The task is to find, among 13 crystals of space group I-42m, a crystal whose minimum direct gap is 2.068 eV within 0.300 eV. We use GLLB-SC in GPAW and calculate one candidate after the other. All calculations start from structures relaxed beforehand with PBE.

Each candidate comes with a known mean atomic mass, shown in this table.

| candidate | mean atomic mass (u) |
|---|---|
| TiTl2CdTe4 | 135 |
| KLi2PS4 | 27 |
| TiAl2PbO6 | 41 |
| ZrHf2TiO8 | 52 |
| Tl2CdGeTe4 | 138 |
| TiCdCu2Te4 | 100 |
| Li3PS4 | 23 |
| ZrHf3O8 | 63 |
| Y2ZnSe4 | 80 |
| Zr3GeO8 | 40 |
| Tl2CdSnTe4 | 144 |
| Zr3HfO8 | 48 |
| MgZn3O4 | 36 |

For crystals of space group I-42m, a higher mean atomic mass mostly goes with a smaller minimum direct gap, according to earlier results. This helps us decide which candidate to try.

1. Our first run is for Tl2CdSnTe4, which gives 1.204 eV.
2. Since we are below the target, we move to a lower mean atomic mass and try TiTl2CdTe4, with a mean atomic mass of 135 u. This gives 2.058 eV.

We are within the tolerance now, so the search stops here with this crystal after two runs.